Which of 15 crystals of space group P2/m has a formation energy of -1.43 eV/atom, within 0.06 eV/atom? The formation energy is calculated for one candidate at a time. The calculations use PBE in Quantum ESPRESSO 7.5. Each candidate's mean nearest-neighbour distance comes from an earlier calculation. The table gathers these values.

```
candidate	mean nearest-neighbour distance (Å)
ZnNi2PdSb4	2.64
Co3Ni4Ag	2.48
Li4FeCuO4	1.94
TaVC2	2.12
Sc2GaInN4	2.23
Cr2FeCoMo2B4	2.08
Al2CuPt	2.63
Ta3Nb2Ru5	2.66
Mn3MoO8	1.91
LaAlAu3Ge	2.80
YSc2InN4	2.30
TiTaAl8	2.79
ZnGaAgAs2	2.69
TiMo5	2.71
TiMo3N4	2.16
```

Among crystals of space group P2/m, a larger mean nearest-neighbour distance mostly goes with a higher formation energy. Earlier results show this. We use it to pick the next candidate.

Start with LaAlAu3Ge. The calculation gives -0.56 eV/atom.

The result is above the target. A crystal with a smaller mean nearest-neighbour distance is needed. YSc2InN4 has a mean nearest-neighbour distance of 2.30 Å, and it gives -1.27 eV/atom.

A linear estimate from the last two results gives a mean nearest-neighbour distance of about 2.19 Å. TiMo3N4 is nearest among those left. Its mean nearest-neighbour distance is 2.16 Å, and it gives -0.73 eV/atom.

TiMo3N4 shows the limits of the guide. Its result is further from the target. The mean nearest-neighbour distance does not explain everything. The search goes on. We need to bring the value down, so the next crystal should have a smaller mean nearest-neighbour distance. We pick Mn3MoO8 (1.91 Å) and get -1.77 eV/atom.

Use a straight line through the two latest results. It suggests a mean nearest-neighbour distance of about 1.99 Å. The nearest candidate left is Li4FeCuO4, at 1.94 Å. It gives -1.42 eV/atom.

The search ends here. This crystal is the one sought.